Screening crystals that contain yttrium by refractive index

Which of the 9 crystals that contain yttrium has a refractive index of 2.497, give or take 0.020? I checked one candidate at a time with r2SCAN+D3(BJ) calculations in the unnamed plane-wave code. Relaxation of the structures was done earlier, with r2SCAN. Earlier calculations already give the band gap of every candidate, listed below.

```
candidate         band gap (eV)
Y2ScGaN4 (Pm)             2.007
Y2ScAg3O6 (C2/m)          2.742
LuYAl2O6 (Imm2)           5.133
Y2CdS4 (spinel)           1.578
Na3Y2ScO6 (C2/m)          4.912
YAl2InO6 (Cm)             3.371
LaYAl2O6 (Imm2)           4.671
YScO3 (Cm)                4.366
Y2ScCu3O6 (C2/m)          2.733
```

For crystals that contain yttrium, previous results suggest that the band gap and the refractive index mostly move in opposite directions. Candidates with a larger band gap should therefore have a lower refractive index, and I chose on that basis.

LaYAl2O6 came first and gave 2.037. The value was below the target. Going to a smaller band gap meant Y2ScGaN4, at 2.007 eV, which gave 2.511. That matches the target of 2.497, so the search among the crystals ended here after two runs.